# The pressure at which TiHgSbN (P3m1) reaches a chosen mean nearest-neighbour distance

The aim of this search is to find the pressure at which the mean nearest-neighbour distance of TiHgSbN (P3m1) reaches 2.1265 Å, within 0.0020 Å. The question is answered with CHGNet 0.3.0 calculations in the chgnet package. Only the settings 0, 2, 4 and 6 GPa are available for the runs.

The search begins at 0 GPa, where the result is 2.1613 Å. Pressure usually brings the atoms closer together, as is known from physics. With the current value too high, this fixes the side on which the next setting lies, and 2 GPa was therefore run. Its result was 2.1476 Å.

A straight line through the last two results reaches the target at about 5.1 GPa. The nearest available setting is 6 GPa, which gives 2.1263 Å. This is within the tolerance, and the search ends here after three runs.